Calculations with PBEsol in VASP are used to find the biaxial strain in the (0001) plane that brings the mean nearest-neighbour distance of In5SbP4 (R3m) to 2.5629 Å, within 0.0010 Å. Calculations are available only at the following settings: -3, -2, -1 and 0 %.

The first run, at 0 %, gives 2.5680 Å.

The value so far is too high. Since stretching a crystal usually moves its atoms apart, the next run uses −1 %, which gives 2.5634 Å. This is within the tolerance, which ends the search after two runs.